**Dependence of the band gap of LiPSe2 (Cc) on biaxial strain in the (100) plane**

This section locates, by SCAN calculations in GPAW, the biaxial strain in the (100) plane for which the band gap of LiPSe2 (Cc) equals 1.170 eV within 0.010 eV. All structures used here were relaxed beforehand with PBE. Calculations are available only at 0, +0.8, +1.6 and +2.4 %.

The calculation at 0 %, the starting point, gives 1.064 eV. At the extreme setting the first result was too low, which leaves settings on one side only. The next run, at +1.6 %, gave 1.210 eV. The linear estimate from the last two runs places the target near +1.16 %. We run at +0.8 %, the closest available setting, and obtain 1.135 eV. Neither +0.8 % nor +1.6 % reaches 1.170 eV within the tolerance, although the two neighbouring settings bracket it. A linear fit through both results gives about +1.17 %. The best available setting is +0.8 %, with 1.135 eV.